**Which biaxial strain in the (0001) plane gives MgTe (wurtzite) the wanted band gap**

Search log for MgTe (wurtzite): which biaxial strain in the (0001) plane gives a band gap of 2.15 eV, with a tolerance of 0.01 eV? Each point is a PBE calculation in Elk 10.4.9. Only -1, 0, +1 and +2 % are available as settings for the runs.

Starting point 0 % yields 2.37 eV. Above target so far. To find out which way to go, the next run is at +1 % and gives 2.26 eV. A straight line through the last two runs reaches the target near +2.0 %. The nearest available setting is +2 %, which gives 2.15 eV. Close enough to 2.15 eV. Done after three runs.